The task is to find the biaxial strain in the (0001) plane at which AlN (wurtzite) has a density of 3.326 g/cm³, to within 0.007 g/cm³. The density is calculated with PET-MAD-S 1.6+D3(BJ) in UPET. Calculations can only be carried out at the following settings: -2.25, -1.5, -0.75 and 0 %.

The search begins with a run at 0 %, which gives 3.304 g/cm³.

It is known that stretching a crystal usually lowers its density. Since the value so far is too low, this points the search toward -0.75 %, and that setting gives 3.340 g/cm³. The closest result is the one for -0.75 %, at 3.340 g/cm³, but it is still outside the tolerance. The target of 3.326 g/cm³ lies between the results for the neighbouring settings -0.75 % and 0 %, and a straight line between those two results reaches it at about -0.46 %.